Which of 12 crystals of space group P6_3/mmc that contain carbon has a density of 3.6 g/cm³, within 0.4 g/cm³? To find out, the density was calculated for one candidate after another with CHGNet 0.3.0 in the chgnet package.

The mean atomic mass was already available for all the candidates and is listed below.

```
candidate  mean atomic mass (u)
NbC                          52
TaW3C2                      126
V2GaC                        46
TiC                          30
TaC                          96
C                            12
Nb3AlC2                      55
ScAl3C3                      23
InC                          63
Cr2AlC                       36
Ta4AlC3                      98
Nb2InC                       78
```

For crystals of space group P6_3/mmc that contain carbon, earlier results suggest that a higher mean atomic mass usually goes with a higher density. This trend helped to decide which candidate to try next. First, TaC was calculated, and the result is 12.1 g/cm³. The value is above the target, so the next candidate has a lower mean atomic mass. This is ScAl3C3 (23 u), which gives 3.3 g/cm³. This is close enough to 3.6 g/cm³ to meet the tolerance, so this crystal is the one that was wanted.